Among 13 crystals that contain nickel, one with a Debye temperature of 318.1 K is wanted, to within 10.0 K. The Debye temperature is obtained for each candidate in turn with PET-OMat-S, using UPET. Previous calculations give the mean nearest-neighbour distance for each of the candidates. These values are set out in the table that follows.

```
candidate    structure  mean nearest-neighbour distance (Å)
InNi3             Pmmm                                 2.51
Ni3Ag3Sn2         Pmm2                                 2.74
Al2Ni5Pd        I4/mmm                                 2.55
SrNi2O3           Cmmm                                 2.03
Al4Co3Ni         Im-3m                                 2.48
Mg2Co3Ni3C2       Pmmm                                 2.04
FeCo2Ni3          C2/m                                 2.46
Ni2AuIr           Pmmm                                 2.58
Fe5Co2Ni3         P2/m                                 2.50
NiAg2Sn         Pmn2_1                                 2.79
Al3Ni2Ru          Cmmm                                 2.51
Ta2NiO6            P-1                                 1.86
ZnNiPt2           C2/m                                 2.66
```

Among crystals that contain nickel, a larger mean nearest-neighbour distance has mostly gone with a lower Debye temperature in earlier results, and the choice of candidates is guided by this. The search starts with FeCo2Ni3, which gives 479.1 K. The result is above the target, which points to a crystal with a larger mean nearest-neighbour distance. NiAg2Sn, whose mean nearest-neighbour distance is 2.79 Å, gives 184.5 K. On a straight line through the two latest results, the target corresponds to a mean nearest-neighbour distance of about 2.64 Å. Among the remaining candidates ZnNiPt2 is nearest, with 2.66 Å. Its value is 293.4 K. The last two results, taken on a straight line, point to a mean nearest-neighbour distance of about 2.63 Å. Of those still untried, Ni2AuIr (2.58 Å) lies closest, and it gives 312.1 K. This crystal matches the target within the tolerance and is the one sought.